For IrMo3 (Pm-3n), we search for the biaxial strain in the (110) plane that brings the density to 12.786 g/cm³, accepting any result within 0.020 g/cm³. All runs use PET-OMat-S in UPET. Runs are available at -1.5, -0.75, 0, +0.75 and +1.5 % and at no other settings.

Starting at +1.5 %, we get a result of 12.717 g/cm³.
The value obtained so far is too low. Since stretching a crystal usually lowers its density, the next run uses +0.75 %, which gives 12.799 g/cm³.
The result is close enough to the target of 12.786 g/cm³, and no further runs are needed.
By interpolation, the setting for exactly 12.786 g/cm³ lies at about +0.869 %.